Which of 11 crystals that contain phosphorus has a minimum direct gap of 1.741 eV, within 0.060 eV? The minimum direct gap is calculated for one candidate at a time with SCAN in VASP. Before these calculations, all structures had been relaxed with r2SCAN.

Known values of mean atomic mass for all candidates:

```
candidate	structure	mean atomic mass (u)
AlGaAsP	Cm	51
AlGa2As2P	P3m1	58
Ga4As3P	Pmm2	67
MgCdPb2P4	I-4	84
AlGa3TlP5	R3m	60
In2AsP	R3m	84
AlPO4	C222_1	20
BiPSe4	Cmcm	93
Al4As3P	Pmm2	45
AlIn2As2P	Imm2	73
Al2GaPN2	Cm	30
```

Since earlier results for crystals that contain phosphorus show a smaller minimum direct gap mostly where the mean atomic mass is higher, the candidates are chosen with this in mind. A first calculation, for AlIn2As2P, yields a minimum direct gap of 0.893 eV. Since the result is too low, the next candidate has a lower mean atomic mass. AlGa3TlP5, with 60 u, gives 0.837 eV. With AlGa3TlP5, the result moved away from the target, so factors other than the mean atomic mass play a part. The search goes on. For Al4As3P, chosen for its lower mean atomic mass of 45 u after a result that was too low, the calculation gives 1.726 eV. Since the result falls within the tolerance of the target, this crystal is the answer and the search ends.